**Matching a set mean nearest-neighbour distance within crystals of space group Cmmm that contain sulfur**

Among 11 crystals of space group Cmmm that contain sulfur, one with a mean nearest-neighbour distance within 0.0500 Å of 2.6915 Å is sought. Calculations with PET-OMat-S in UPET 0.3.1 are run for one candidate at a time.

For each candidate, the table gives the mean atomic mass, which is known beforehand.

| candidate | mean atomic mass (u) |
|---|---|
| Ti3MoS8 | 41.34 |
| SrCd2S3 | 68.10 |
| W2SO9 | 45.31 |
| W2MoS6O3 | 58.67 |
| TiRuS4 | 46.20 |
| Pb3Te2S | 151.48 |
| NbMoS4 | 52.85 |
| Sn4SeS3 | 81.25 |
| MoS2O9 | 25.34 |
| Mg4TeSeS2 | 45.99 |
| CaCd2S3 | 60.18 |

Guided by earlier results for crystals of space group Cmmm that contain sulfur, the search assumes that a higher mean atomic mass mostly means a larger mean nearest-neighbour distance.

1. First in line is Ti3MoS8, with a mean nearest-neighbour distance of 2.3723 Å.
2. Too low. The search turns to SrCd2S3, whose mean atomic mass of 68.10 u is higher, and finds 2.6449 Å.

Here the search is complete. This is the crystal that matches 2.6915 Å.